The lattice parameter a of KLaSn2O6 (P4/mmm) should come to 4.049 Å, within 0.004 Å. The question is which pressure achieves this, and PBE calculations in the unnamed plane-wave code settle it. The calculations could be run only at 0, 2.5, 5, 7.5 and 10 GPa.

A first run at 0 GPa returns 4.095 Å.

The value stands too high at this point. Because pressure usually shortens the lattice parameters, the right move is clear. The search goes to 5 GPa. There it finds 4.049 Å.

That counts as a match for 4.049 Å. The search stops after two runs.